**Selection of crystals that contain sulfur by mean nearest-neighbour distance**

For 9 crystals that contain sulfur, the mean nearest-neighbour distance is not yet known. The crystal that reaches 2.3383 Å, within 0.0300 Å, is located by calculating the candidates successively with PBEsol in Quantum ESPRESSO. The following table gives the mean atomic mass of every candidate, which is available beforehand:

```
candidate         mean atomic mass (u)
SnS (P4_2/mmc)                      75
SrCaS2 (P4/mmm)                     48
Zn2SO (P3m1)                        45
Cu2SO (P-4m2)                       44
MgZnSeS (Pmm2)                      50
ZnCd3SeS3 (R3m)                     72
Au2S3 (Fdd2)                        98
Li2ZrSO6 (R3)                       23
SrSnSO2 (P4/mmm)                    54
```

The choice follows a trend seen in earlier results for crystals that contain sulfur, in which a higher mean atomic mass mostly goes with a larger mean nearest-neighbour distance. The first calculation concerns SnS, and the result is 2.6650 Å. This is too high, so a crystal with a lower mean atomic mass is taken next: SrSnSO2, whose mean atomic mass is 54 u. It gives 2.3179 Å. Its value lies within the tolerance, and this crystal is accordingly the one that was sought. The search required two runs.